Finding the biaxial strain in the (001) plane that gives SiGe2SnO8 (P2/m) a chosen minimum direct gap

The target is a minimum direct gap of 1.871 eV for SiGe2SnO8 (P2/m), within 0.010 eV. The setting to vary is the biaxial strain in the (001) plane. Each run uses PBEsol in VASP 6.6.1. We can run the calculation at -1, -0.5, 0, +0.5 and +1 %, and at no other setting.

A run at +1 % comes first. It returns 1.586 eV. An extreme setting was tried first. The value there is too low. Only one direction is left open. Setting 0 % is run next. It yields 1.719 eV. The linear estimate from the last two runs is about -1.14 %. We run the nearest setting, -1 %. The result is 1.877 eV. That lies within the tolerance. The search took three runs.

All runs from the steps above are collected below in the order in which they were made.

| strain (%) | minimum direct gap (eV) |
|---|---|
| 1 | 1.586 |
| 0 | 1.719 |
| -1 | 1.877 |